Finding the pressure that gives Ge9Sn (Imm2) a chosen volume per atom

This search asks which pressure gives Ge9Sn (Imm2) a volume per atom of 22.896 Å³, with a tolerance of 0.100 Å³. The answer comes from a series of calculations with PBE+D3 in CP2K. Only 0, 2, 4 and 6 GPa are available as settings for the runs, and any answer must be chosen from among them.

The first run is made at 4 GPa and gives a value of 23.525 Å³. Because the current value is too high, we need to push it the other way. Here a basic physical fact helps: pressure lowers the volume per atom. Following it, we choose 6 GPa and obtain 22.924 Å³. That result is close enough to the target, 22.896 Å³, and the search ends after two runs.